This search goes through 12 crystals of space group C2/m until one reaches a refractive index of 2.524 within 0.020. Calculations use r2SCAN in the unnamed plane-wave code, one candidate at a time. Known values of band gap from earlier calculations are collected here for all candidates.

\begin{tabular}{lr}
\hline
candidate & band gap (eV) \\
\hline
LaY2Cu3O6 & 2.852 \\
Ga2O3 & 3.023 \\
ZrO2 & 4.952 \\
AlGaHgSe2 & 1.829 \\
BaSnP2O8 & 4.800 \\
Y2ScAg3O6 & 2.739 \\
Sr4TiSnO8 & 3.659 \\
LaCS & 2.009 \\
InAlN2 & 1.981 \\
Y2InCu3O6 & 2.179 \\
Y2ScAu3O6 & 2.763 \\
Y2ScCu3O6 & 2.737 \\
\hline
\end{tabular}

Previous results for crystals of space group C2/m show band gap and refractive index moving in opposite directions in most cases, with a larger band gap usually paired with a lower refractive index. This guides the selection.

1. For Ga2O3, the first candidate, the calculated refractive index is 1.942.
2. Below the target, so the search turns to a smaller band gap. AlGaHgSe2, at 1.829 eV, yields 2.522.

This is within tolerance: AlGaHgSe2 gives 2.522 for a target of 2.524, after two runs.